Among 12 crystals that contain boron, the aim was to find one with a band gap of 4.16 eV, within 0.10 eV. Each candidate was calculated separately with LDA (VWN) in FLEUR. All crystals had first been relaxed with r2SCAN, and these structures were then used for the calculations. The mean atomic mass of each candidate was already known and is listed in the following table.

```
candidate,structure,mean atomic mass (u)
GaBP2,P3m1,36
BP,R-3m,21
B2SbP,P-4m2,44
NbBO4,I4_1/amd,28
Al2BAs3,P3m1,48
B3AsP2,P3m1,28
AlBP2,P3m1,25
AlBN2,P3m1,16
Ta2WB6,R-3m,68
WB2,P6/mmm,68
InBP2,P3m1,47
Ga2BSbAs2,P3m1,70
```

Earlier results showed a trend for crystals that contain boron: those with a higher mean atomic mass mostly had a smaller band gap. This guided which candidate was tried.

The first candidate was BP, with a calculated band gap of 0.74 eV. To bring the value up, a candidate with a lower mean atomic mass was needed. The choice was AlBN2, at 16 u, and its result was 4.15 eV. This met the target: AlBN2 gave 4.15 eV, and two runs had been needed in total.